Matching a target volume per atom within crystals that contain germanium

The question here is which of 11 crystals that contain germanium has a volume per atom of 14.05 Å³, within 0.50 Å³. We calculate the volume per atom for one candidate at a time with LDA in CP2K 2026.2. Known mean atomic mass of the candidates:

```
candidate          mean atomic mass (u)
Ge2SeS (P4/mmm)                   64.07
CoNiGe4 (R-3m)                    68.02
Ge3P4 (P31c)                      48.83
Na4GeO3 (Cc)                      26.57
Ge11Sn5 (P3m1)                    87.03
GePb3 (C2/m)                     173.56
GeSn (Pmma)                       95.67
CdGeAs2 (I-42d)                   83.72
GeSn3 (C2/m)                     107.19
AlGe2SbTe5 (P3m1)                103.56
YInGe2Te5 (P3m1)                 109.67
```

To choose among the candidates, we lean on earlier results for crystals that contain germanium. In those, a higher mean atomic mass mostly came with a larger volume per atom. First up is Ge11Sn5, with a volume per atom of 25.20 Å³. To bring the value down, we choose a crystal with a lower mean atomic mass, namely Na4GeO3 (26.57 u). The result is 14.34 Å³. So this crystal matches within the tolerance, and the search stops here.